Al4Te2SeS (P3m1): finding the pressure that gives a chosen lattice parameter c

This section determines the pressure at which Al4Te2SeS (P3m1) attains a lattice parameter c of 16.345 Å, with a tolerance of 0.030 Å. All runs use PBE+D3(BJ) in CP2K. Only the settings 0, 0.5, 1 and 2 GPa can be computed.

At 1 GPa, the calculation yields 16.140 Å. The current value is too low. Since pressure usually shortens the lattice parameters, the setting should move accordingly. The next run uses 0.5 GPa. Its value is 16.278 Å. The value moved toward the target without reaching it. We therefore go on to 0 GPa, which yields 16.450 Å. The search ends without a setting that meets the tolerance. The target of 16.345 Å is bracketed by the results for 0 GPa and 0.5 GPa, which are neighbours. Of these, 0.5 GPa comes closest, with 16.278 Å. Between the two results, a straight line meets the target near 0.31 GPa.